# Finding the biaxial strain in the (001) plane at which SiCN2 (Pmn2_1) has the required mean nearest-neighbour distance

For SiCN2 (Pmn2_1), the biaxial strain in the (001) plane that gives a mean nearest-neighbour distance of 1.542 Å, within 0.001 Å, is sought here with r2SCAN in the unnamed code. The accessible settings are limited to 0, +1, +2 and +3 %, and no intermediate values can be run.

The search starts at 0 %, which gives 1.537 Å. So far the result is too low, and stretching a crystal usually moves its atoms apart. This points to +1 % as the next setting, which yields 1.542 Å. Here the result falls within the tolerance, which concludes the search.